At which strain along [0001] under uniaxial stress does the mean nearest-neighbour distance of Zn2TeSe (P3m1) come to 2.536 Å, to within 0.001 Å? This is answered here by PBE calculations using VASP 6.6.1. No settings other than 0, +1, +2 and +3 % are available for runs.

The initial run is carried out at +1 % and gives 2.543 Å. So far the value is too high. It is known that stretching a crystal usually moves its atoms apart, and the search is therefore moved to 0 %, where 2.536 Å results. The result agrees with the target, 2.536 Å, to within the tolerance. The search is therefore stopped.